The question is which biaxial strain in the (001) plane brings the volume per atom of Ca2In (Pnma) to 31.09 Å³, within 0.09 Å³. Each run uses PBEsol in Quantum ESPRESSO. Only the settings -2, -1, 0, +1 and +2 % are available for runs.

The first run, at 0 %, gives 30.81 Å³.

The value so far is too low. Since stretching a crystal usually gives it more volume, the next run uses +1 %, which gives 31.25 Å³.

Between the neighbouring settings 0 % and +1 % the result passes 31.09 Å³, yet neither result is within tolerance. Closest: +1 %, with 31.25 Å³. Interpolating linearly gives about +0.6 %.